# Finding the share of La replaced by Sc at which LaP (rock salt) reaches a target mean nearest-neighbour distance

At which share of La replaced by Sc does the mean nearest-neighbour distance of LaP (rock salt) come to 2.92 Å, within 0.02 Å? This was determined from PET-OMAD-S calculations in UPET 0.3.1. Within this study, runs can be made at 0, 25, 50, 75 and 100 % and at no other setting.

At 50 %, the initial calculation yields 2.84 Å. A second run at 100 %, made because the first value was too low and the direction not yet known, yields 2.62 Å.

At 25 %, the setting closest to the linear estimate of 32 %, the result is 2.93 Å. This lies within the tolerance, and the search for 2.92 Å ended after three runs.